The aim here is to find the pressure at which the mean nearest-neighbour distance of Co3Pt (Cu3Au type) reaches 2.56 Å, within 0.01 Å. Calculations with SevenNet-l3i5 in SevenNet provide the answer. Runs are available at 0, 5, 10, 15 and 20 GPa and at no other settings.

At 0 GPa, the opening run comes out at 2.58 Å. It is known that pressure usually brings the atoms closer together. Since the value found so far is too high, the search shifts accordingly to 10 GPa, where the result is 2.54 Å.

On a linear estimate, the target lies at about 5.0 GPa. The nearest setting that can be used is 5 GPa, and it gives 2.56 Å. That is within the tolerance, so the search ends there, after three runs.